Target: a density of 8.9 g/cm³ (tolerance 0.3 g/cm³) among 16 crystals of space group R3m. I run r2SCAN+rVV10 in VASP on one candidate after another.

Known mean atomic mass of each candidate:

```
candidate   mean atomic mass (u)
GeC                         42.3
InGe2SbTe5                 113.3
TaGe2Sb                    112.0
MgSO                        24.1
GaSe                        74.3
WSe2                       113.9
InGeSbTe4                  117.1
HfPbO3                      86.7
NbBiC2                      81.5
InGe2SbS5                   60.2
AlGaSbAs                    73.3
CsPbCl3                     89.3
GeP                         51.8
Hf3N2                      112.7
InGe2SbSe5                  86.3
GeTe                       100.1
```

Earlier results for crystals of space group R3m show that those with a higher mean atomic mass mostly have a higher density. I use this to choose the next candidate.

I begin with CsPbCl3 and get 4.2 g/cm³. Since the value is too low, I pick WSe2, whose mean atomic mass is higher at 113.9 u. Result: 9.1 g/cm³. This is the crystal I was looking for, and the search ends after two runs.